### Finding the strain along [001] under uniaxial stress that gives Co2NiPt (Cmmm) the wanted Fermi velocity

Here's a search for the strain along [001] under uniaxial stress at which Co2NiPt (Cmmm) has a Fermi velocity of 3.288 ×10⁵ m/s (tolerance 0.006 ×10⁵ m/s). All runs are vdW-DF-C09, done in SIESTA 5.4.2. The structures themselves come from an earlier relaxation with PBEsol, not with the method used here. Runs are limited to -2.25, -1.5, -0.75 and 0 %, and no other settings are available.

First run: 0 %, giving 3.195 ×10⁵ m/s. Since the first run used an extreme setting and its value was too low, the search can only move one way from there. The next run, with -1.5 %, gave 3.271 ×10⁵ m/s.

The value moved towards the target without reaching it, so -2.25 %, further along, is next. It comes out at 3.299 ×10⁵ m/s. No setting hits the target here. -2.25 % and -1.5 % are neighbours, and 3.288 ×10⁵ m/s lies between their results, but neither lands within the tolerance. The closest is -2.25 %, with 3.299 ×10⁵ m/s. A straight line between the two results reaches 3.288 ×10⁵ m/s at about -1.96 %.